Tuning the density of PaInRu2 (Heusler) by biaxial strain in the (001) plane

Calculations with PBEsol in the unnamed code were used to determine at which biaxial strain in the (001) plane the density of PaInRu2 (Heusler) came to 12.51 g/cm³, within 0.01 g/cm³. Only the settings -1.6, -0.8, 0, +0.8 and +1.6 % were available for the runs.

The search began at +0.8 %, which gave 12.60 g/cm³. Because stretching a crystal usually lowers its density, and the value obtained so far was too high, the appropriate next setting was +1.6 %. It gave 12.51 g/cm³. Since this fell within the tolerance, the search stopped after two runs.